The task is to find which of 13 germanium-doped crystals has a maximum gap near the Fermi level of 1.20 eV, to within 0.10 eV. We work through the candidates one by one. The calculations use PBEsol in VASP 6.6.1.

The following table gives the distance to the site's neighbours of every candidate, taken from earlier calculations.

```
candidate,crystal structure,defect,mean distance to neighbours (Å)
Al2AsP,R3m,"Ge-doped, +1.2% biaxial strain in the (0001) plane, cell of 28 atoms",2.4506
AlGa2N3,Cmc2_1,"Ge-doped, cell of 24 atoms",1.9237
CaZn2P2,P-3m1,"Ge-doped, cell of 30 atoms",2.4693
Hf2SiSnO8,I-4m2,"Ge-doped, cell of 48 atoms",1.7392
Al4Sb3As,P-43m,"Ge-doped, cell of 32 atoms",2.4625
Al3Ga2InP6,Pm,"Ge-doped, cell of 24 atoms",2.4125
Na3SbO4,P-43n,"Ge-doped, cell of 32 atoms",1.7736
GaAlAs2,P3m1,"Ge-doped, cell of 36 atoms",2.5130
ZrO2,rutile,"Ge-doped, cell of 24 atoms",1.9496
SnC,zinc blende,"Ge-doped, cell of 32 atoms",2.4705
GaIn2P3,P3m1,"Ge-doped, +0.5% biaxial strain in the (0001) plane, cell of 24 atoms",2.4000
CdP2,I4_122,"Ge-doped, cell of 24 atoms",2.3639
Si3SnO8,Cmmm,"Ge-doped, cell of 24 atoms",1.8909
```

For germanium-doped crystals, earlier results show that the distance to the site's neighbours and the maximum gap near the Fermi level mostly move in opposite ways. So a larger distance to the site's neighbours points to a smaller maximum gap near the Fermi level. I chose candidates with this in mind.

The search begins with Ge-doped Al2AsP. Its maximum gap near the Fermi level is 1.08 eV.

This is too low. So we pick a crystal with a smaller distance to the site's neighbours: Ge-doped Al3Ga2InP6, with 2.4125 Å. It gives 1.15 eV.

This result is within the tolerance, so the search is over. This is the crystal we wanted.